We seek the biaxial strain in its plane at which CuTe2Cl (single layer) has a film height of 2.78 Å, to within 0.01 Å, and determine it with PET-MAD-S 1.6+D3(BJ) calculations in UPET 0.3.1. We are restricted to the settings 0, +1.2, +2.4 and +3.6 %, since these are the only ones for which calculations can be run.

Starting at 0 %, we find 2.85 Å.

A value that is too high at the very edge of the range leaves only one side to search. Of the settings on that side, +1.2 % comes next. It gives 2.78 Å. With this result inside the tolerance, the search is complete. It took two runs.